For TiTa2NbN4 (P2/m), we seek the pressure that brings the density to 11.542 g/cm³, allowing a deviation of 0.010 g/cm³. The values come from VASP calculations with PBEsol. Calculations are available at 0, 1.5, 3 and 6 GPa and at no other settings.

Starting at 1.5 GPa gives a value of 11.389 g/cm³.

With the current result too low, the next step follows from the fact that pressure raises the density. That step is 3 GPa, and its value is 11.439 g/cm³.

A straight line through the last two runs reaches the target at about 6.1 GPa. The nearest available setting is 6 GPa, which gives 11.537 g/cm³.

Here the result agrees with the target of 11.542 g/cm³ to within the tolerance, and the search closes after three runs.